This search looks among 12 crystals that contain cadmium for a band gap of 2.048 eV within 0.060 eV. Candidates are taken one by one, and each is calculated with mTASK in VASP 6.6.1. The structures were not relaxed with the method used for these calculations. They come from an earlier relaxation with HSE06.

The table gives the known mean atomic mass of every candidate.

```
candidate      structure  mean atomic mass (u)
ZnCdSn2O6             R3                    51
CdSnO3               R3c                    56
CdTe            wurtzite                   120
CdS          zinc blende                    72
AlCdAgHgTe4          I-4                   120
AlCd2AgTe4         I-42m                   109
Mg2CdHg2Te5         C222                   120
CdSiP2             I-42d                    51
GaCd2CuS4          I-42m                    61
Mg2Cd3Te5          I-4m2                   102
CdCuAgSiTe4          I-4                   103
Cd4HgTe4Se          Imm2                   124
```

We can use a trend from earlier results for crystals that contain cadmium: those with a higher mean atomic mass mostly show a smaller band gap.

We start with AlCd2AgTe4, which gives 2.289 eV. The value is too high. CdTe, whose mean atomic mass is higher at 120 u, comes next and gives 2.073 eV. This crystal meets the target within the tolerance, and no further candidates need to be checked.